### Finding the thickness of a film with (110) faces at which IrRuSiGe (P4mm) reaches a set density of states near the Fermi level

The density of states near the Fermi level of IrRuSiGe (P4mm) should reach 0.50 states/eV per atom within 0.02 states/eV per atom. The thickness of a film with (110) faces is varied to find the point. Method: PBEsol, program: VASP 6.6.1. The available settings are 4.1, 6.2, 8.2 and 10.3 Å. No others can be run.

Starting point: 6.2 Å. Result: 0.62 states/eV per atom. The value lies above the target. A second run at 4.1 Å should show the direction. It gives 0.91 states/eV per atom. The last step went the wrong way. The next run is at 8.2 Å, on the other side. It gives 0.57 states/eV per atom. The last step went the right way but not far enough. The next run is at 10.3 Å. It gives 0.51 states/eV per atom. The value is within the tolerance. The target was 0.50 states/eV per atom. Runs made: four runs.